## Thickness of a hydrogen-capped film with (10-10) faces and the electron affinity of SiC (wurtzite)

For SiC (wurtzite), the thickness of a hydrogen-capped film with (10-10) faces is varied until the electron affinity reaches 2.02 eV, within 0.02 eV. Each value comes from LDA in CP2K. Settings available for runs: 8, 10.7, 13.4 and 16.1 Å. Intermediate values are not covered.

At 13.4 Å, the calculation gives 2.36 eV. The result lies above the target. To find the direction, a second run at 10.7 Å follows, giving 2.24 eV. This moves toward the target without reaching it. Going on to 8 Å gives 2.03 eV. This is within the tolerance, so the search ends.